Which of 13 crystals of three elements has a band gap of 5.530 eV (tolerance 0.200 eV)? Candidates are evaluated sequentially with PBE0+D3(BJ)-ATM in the unnamed plane-wave code. Input structures were relaxed with PBE in a separate step. Prior values of mean atomic mass for every candidate are given in the table below.

| candidate | mean atomic mass (u) |
|---|---|
| In5AsP4 (R3m) | 77.3 |
| ScInN2 (Imma) | 46.9 |
| Na3LiI4 (R-3m) | 72.9 |
| ScInN2 (Fd-3m) | 46.9 |
| TiZnO3 (C2/m) | 32.2 |
| HfSe2O6 (P2_1/c) | 48.0 |
| Na3AuI4 (R-3m) | 96.7 |
| Ge3SnC4 (Pm) | 48.1 |
| ScInN2 (P4/mmm) | 46.9 |
| LuPO4 (I4_1/amd) | 45.0 |
| HfPdSi (Pnma) | 104.3 |
| GeSe2O6 (P2_1/c) | 36.3 |
| Na3CuI4 (R-3m) | 80.0 |

Earlier results for crystals of three elements show that a higher mean atomic mass mostly accompanies a smaller band gap. This trend guides the choice of candidates.

Initial candidate: LuPO4, with 8.459 eV.

The next candidate, Na3LiI4, has a higher mean atomic mass of 72.9 u, chosen because the last result was too high. Its result is 5.364 eV.

As this result lies within tolerance of the target value, this crystal is the one sought.